The question is which of 14 point defects in crystals that contain selenium reaches a change in volume per atom of −0.40 %, give or take 0.10 %. Each candidate gets its own r2SCAN+D3(BJ)-ATM calculation in the unnamed plane-wave code. Let's start from what we have: the distance to the site's neighbours of every candidate, known from earlier calculations.

```
candidate     crystal structure                                                              defect  mean distance to neighbours (Å)
In5AgSe4S4                P-42m                                          Zr-doped, cell of 28 atoms                           2.4973
Mo2Te3Se                   P3m1                                          Br-doped, cell of 24 atoms                           2.6601
AlAgSeS                     R3m  As-doped, +3% biaxial strain in the (0001) plane, cell of 28 atoms                           2.5275
Zn3Cd3TeSe5                P3m1                                          Ga-doped, cell of 48 atoms                           2.5691
Ga4GeSb2Se                I-42m                                          Sn-doped, cell of 40 atoms                           2.5781
KMo3Se3                  P6_3/m                                           P-doped, cell of 28 atoms                           2.5285
Ba3In2SeO5               P4/mmm                                          Bi-doped, cell of 44 atoms                           3.9039
TiNbW2Se4S4               P-6m2                                                            6.25% Sb                           2.7765
RuPSe                    P2_1/c                                                            12.5% Te                           2.5343
CdAg2SnSe2S2               Fmm2                                                            12.5% Zn                           2.4151
NbMoSe2S2                 P-6m2                                                            12.5% Bi                           2.8670
HgSe                        R3m  P-doped, −1.2% biaxial strain in the (111) plane, cell of 32 atoms                           2.4423
ZnCdSe2                    P3m1                                          As-doped, cell of 36 atoms                           2.4492
Zn3Ga2Se6                    R3                                          In-doped, cell of 33 atoms                           2.6900
```

So to pick the next candidate, we lean on what earlier results show for point defects in crystals that contain selenium: those with a larger distance to the site's neighbours mostly have a larger change in volume per atom.

First up is Br-doped Mo2Te3Se: 0.85 %. The value being too high, the search turns to CdAg2SnSe2S2 with 12.5% Zn, which has a smaller distance to the site's neighbours (2.4151 Å). Its calculated value is −0.40 %. That matches the target of −0.40 % within the tolerance, so this crystal is the one we wanted.